We look for the biaxial strain in the (0001) plane at which MgMn6Ga3As3 (P-6m2) has a density of 6.740 g/cm³, within 0.010 g/cm³, using PBE in GPAW. Only the settings 0, +0.8, +1.6 and +2.4 % are available for runs.

The first run, at 0 %, gives 6.914 g/cm³. Our value is too high. It is known that stretching a crystal usually lowers its density. Following that, we try +1.6 % and obtain 6.742 g/cm³. This meets the target of 6.740 g/cm³ within the tolerance, so no further runs are needed. In total the search took two runs.